### Steering LaAlO3 (Imma) towards a target lattice parameter a through the pressure

The aim here is to find the pressure at which LaAlO3 (Imma) has a lattice parameter a of 5.3161 Å, give or take 0.0020 Å, using calculations with PET-OMAD-S+D3(BJ) in UPET. The calculations can only be run at a fixed set of settings, however: 0, 1.5, 3 and 4.5 GPa.

Starting at 0 GPa, we obtain 5.3286 Å. At this point the value is too high. It is well established that pressure usually shortens the lattice parameters, so 1.5 GPa is the sensible next step. It gives 5.3147 Å. That is within the tolerance, so the search stops here. Exactly 5.3161 Å would come at roughly 1.35 GPa, to judge by interpolating between the runs.